**Matching the minimum direct gap to a target across crystals of space group R-3c**

Among 9 crystals of space group R-3c, which reaches a minimum direct gap of 1.23 eV to within 0.10 eV? FLEUR calculations with LDA, one candidate at a time, will tell. The calculations use structures relaxed previously with r2SCAN.

The mean atomic mass of each candidate is already known:

```
candidate	mean atomic mass (u)
LiNbO3	29.57
In2O3	55.53
Al2O3	20.39
Lu2Se3	117.37
Lu2S3	89.22
Lu2Te3	146.55
Lu2O3	79.59
LaAlO3	42.78
Y2Se3	82.95
```

Guide for the choice: in earlier results for crystals of space group R-3c, the minimum direct gap was mostly smaller where the mean atomic mass was higher. Lu2S3 comes first and gives 2.58 eV. The value exceeds the target, so the next candidate has a higher mean atomic mass. Lu2Se3, at 117.37 u, gives 2.08 eV. Since that is too high, Lu2Te3, with a higher mean atomic mass of 146.55 u, is next. Result: 1.22 eV. Done: Lu2Te3, with 1.22 eV.